Which of 15 crystals that contain zirconium reaches an elastic constant C11 of 353.7 GPa, within 20.0 GPa? We answer this with r2SCAN in the unnamed plane-wave code, calculating one candidate at a time. Earlier calculations give the formation energy of each candidate, listed below.

| candidate | formation energy (eV/atom) |
|---|---|
| ZrCuN2 (P3m1) | -0.69 |
| ZrHf2NbN4 (I-4m2) | -1.71 |
| ZrZn2 (cubic Laves) | -0.33 |
| ZrSn3S8 (R-3m) | -0.79 |
| Zr3CN2 (I4/mmm) | -1.69 |
| ZrTi2NbN4 (P4mm) | -1.70 |
| ZrPtSi (half-Heusler) | -1.15 |
| ZrHfN2 (P4/mmm) | -1.91 |
| Zr2Mo2CN (I-4m2) | -0.53 |
| ZrTaAl2 (P4/mmm) | -0.36 |
| ZrB2 (P6/mmm) | -1.07 |
| ZrVN (P4/nmm) | -1.36 |
| Zr2HfTaN4 (P-6m2) | -1.71 |
| ZrHfSiC (P4/mmm) | -0.50 |
| Ca2ZrTiO6 (P4/mmm) | -3.37 |

Earlier results for crystals that contain zirconium show that those with a higher formation energy mostly have a lower elastic constant C11. This guides the choice among the candidates.

Zr3CN2 comes first and gives an elastic constant C11 of 481.6 GPa.

That is too high, so the next candidate has a higher formation energy: ZrSn3S8, at -0.79 eV/atom. It gives 86.4 GPa.

The last two results, joined by a straight line, point to a formation energy of about -1.40 eV/atom. Of the candidates left, ZrVN lies closest with -1.36 eV/atom. It gives 405.4 GPa.

A straight line through the last two results puts the target at a formation energy of about -1.27 eV/atom. Among the remaining candidates, ZrPtSi comes nearest (-1.15 eV/atom), and it gives 241.4 GPa.

The search ends without a match. The results so far and the rule that guides the search indicate that the wanted crystal should have a formation energy between -1.36 eV/atom and -1.15 eV/atom, but no untried candidate falls in that range. The closest result is that of ZrVN, at 405.4 GPa.